We want to find, among 8 crystals of space group R3, one with a density of 6.00 g/cm³ give or take 0.10 g/cm³. Each candidate is calculated in turn using MACE 0.3.16 with MACE-MPA-0. The table below lists the mean atomic mass of each candidate, which is already known.

| candidate | mean atomic mass (u) |
|---|---|
| TiAl2GaO6 | 27 |
| Li2VOsO6 | 35 |
| LiNiP3O9 | 22 |
| Pt3RuSi3Ge | 105 |
| CoNi2TeO6 | 40 |
| Al5BN6 | 19 |
| Al3InO6 | 29 |
| Mn2CdSnO6 | 44 |

Previous results for crystals of space group R3 show density mostly increasing with mean atomic mass, so the candidates are chosen with that in mind. The first candidate is TiAl2GaO6, and its density comes out at 4.66 g/cm³. Too low, so we pick a candidate with a higher mean atomic mass. Mn2CdSnO6 has 44 u and gives 6.03 g/cm³. Since the value is within the tolerance, this is the crystal the search was meant to find.